The task is to find which of 13 crystals that contain zinc has a bulk modulus of 129 GPa, within 3 GPa. The bulk modulus is calculated with PET-OMAD-S in UPET 0.3.1, one candidate at a time.

For each candidate, the volume per atom is already known from previous calculations, and the table below gathers them.

| candidate | volume per atom (Å³) |
|---|---|
| ZnHg5Te6 (P31m) | 33.4 |
| Zn8Te4SeS3 (I-4m2) | 23.8 |
| Na4MgZn3As4 (I-42m) | 20.6 |
| ZnCdO2 (P3m1) | 13.9 |
| Y3ZnTl2 (P-3m1) | 24.7 |
| Zn2Cd3HgSe6 (Cm) | 26.2 |
| Zn4InAs3 (P4/mmm) | 19.9 |
| Zn2TeS (P3m1) | 23.5 |
| Zn2CdHgTe4 (R3m) | 31.2 |
| ZnCO3 (R-3c) | 9.3 |
| Zn2CdHg7Te10 (P1) | 33.1 |
| CaZn2Ge2 (P4/nmm) | 18.7 |
| Mg3Zn3Se5S (P3m1) | 23.6 |

For crystals that contain zinc, previous results indicate that the volume per atom and the bulk modulus tend to move in opposite directions, those with a larger volume per atom mostly having a lower bulk modulus. We use this to pick candidates.

The search starts with CaZn2Ge2. Its bulk modulus is 67 GPa.

To bring the value up, we move to a smaller volume per atom and take ZnCO3, at 9.3 Å³. The calculation gives 127 GPa.

Its result lies within the tolerance of the target, so this is the crystal sought, found after two runs.